### Matching a target surface energy among films with (11-20) faces

Candidates from a set of 11 films with (11-20) faces are calculated one at a time with PBE in VASP 6.6.1, until one shows a surface energy of 0.65 J/m² within 0.06 J/m².

We collect the mean nearest-neighbour distance of the candidates, taken from earlier calculations, in the following table.

| candidate | crystal structure | film | mean nearest-neighbour distance (Å) |
|---|---|---|---|
| CoCu(11-20) | WC type | 6.2 Å | 2.39 |
| MnFeSe2(11-20) | P-3m1 | 5.7 Å | 2.40 |
| Cu2Pt(11-20) | CdI2 type | 6.7 Å | 2.52 |
| CdMoSnO6(11-20) | P312 | 8.0 Å | 1.93 |
| Zn2CdTe3(11-20) | P3m1 | 8.9 Å | 2.67 |
| ZnAlInS4(11-20) | R3m | 7.9 Å | 2.33 |
| Al4GaP5(11-20) | R3m | 3.9 Å | 2.30 |
| TiMoC(11-20) | P3m1 | 4.5 Å | 2.04 |
| In3SbP2(11-20) | P3m1 | 4.4 Å | 2.57 |
| Bi4Te3(11-20) | R-3m | 11.1 Å | 3.03 |
| BP(11-20) | wurtzite | 8.0 Å | 1.91 |

In earlier results for films with (11-20) faces, the surface energy is mostly lower where the mean nearest-neighbour distance is larger. This guides which candidate we examine next. A first calculation for CoCu(11-20) gives 1.90 J/m². This is too high, so we turn to a crystal with a larger mean nearest-neighbour distance: Zn2CdTe3(11-20), with 2.67 Å, gives 0.20 J/m². A linear estimate from the last two points suggests a mean nearest-neighbour distance near 2.60 Å. The closest remaining candidate is In3SbP2(11-20), at 2.57 Å, giving 0.33 J/m². Since the result is too low, the next candidate has a smaller mean nearest-neighbour distance. For MnFeSe2(11-20) (2.40 Å), we obtain 0.62 J/m². With this result, the search finds the crystal that matches the target of 0.65 J/m².